At which biaxial strain in the (110) plane does the strain normal to the plane of Ca6SbAsN2 (Fm-3m) come to -0.4 %, within 0.1 %? PBE calculations in VASP 6.6.1 were used to find out. The calculations could be set up at -2.4, -1.2, +1.2 and +2.4 % and at no other settings.

The first run, at +2.4 %, gave -0.9 %. It was known that a crystal that is stretched in a plane usually gets thinner across it. As the current value was too low, the search moved to -1.2 %, which gave 0.5 %. A straight line through the last two runs reached the target at about +1.1 %. The nearest available setting was +1.2 %, which gave -0.5 %. That value lay within the tolerance, and the search was closed.